## Tuning the mean nearest-neighbour distance of AlGa4As4P (Imm2) through the share of Ga replaced by In

For AlGa4As4P (Imm2), the goal is a mean nearest-neighbour distance of 2.521 Å within 0.006 Å, and PET-OMat-S calculations in UPET are used to find the share of Ga replaced by In that achieves it. Runs were possible at 0, 25, 50, 75 and 100 % and at no other settings, which limits the question to these points.

We begin at 25 %, which yields 2.471 Å.

Since the value is too low and one point gives no direction, we try 75 % next, which yields 2.519 Å.

That is close enough to the target of 2.521 Å, and the search is complete after two runs.